Identifying a crystal with a given density of states near the Fermi level among films that contain cobalt

Which of 9 films that contain cobalt has a density of states near the Fermi level of 0.56 states/eV per atom (tolerance 0.03 states/eV per atom)? Candidates are evaluated sequentially with PBE in GPAW 26.7.0. From earlier calculations, the candidates have the following mean nearest-neighbour distances:

| candidate | crystal structure | film | mean nearest-neighbour distance (Å) |
|---|---|---|---|
| CoB(001) | Pnma | 7.8 Å | 1.911 |
| CoNiW2(110) | Pmmm | 4.3 Å | 2.497 |
| MnCoS2(11-20) | R-3m | 5.3 Å | 2.277 |
| Ta2Co(101) | I4/mcm | 9.7 Å | 2.520 |
| CoNiGe2(010) | Pmc2_1 | 17.8 Å | 2.335 |
| FeCo2(0001) | P-3m1 | 18.5 Å | 2.495 |
| Co2CuAuSi4(010) | – | 12 Å, Au at the surface | 2.330 |
| Fe2Co(110) | Cmme | 5.8 Å | 2.393 |
| NbCo3(0001) | P6_3/mmc | 6.2 Å | 2.495 |

Candidates are ordered using a trend found earlier for films that contain cobalt, in which a larger mean nearest-neighbour distance mostly goes with a higher density of states near the Fermi level. For Ta2Co(101), the first candidate, the calculated density of states near the Fermi level is 1.09 states/eV per atom. Since the result is too high, the next candidate has a smaller mean nearest-neighbour distance. MnCoS2(11-20), with 2.277 Å, gives 0.55 states/eV per atom. This crystal is therefore identified as the one sought, and no further candidates are examined.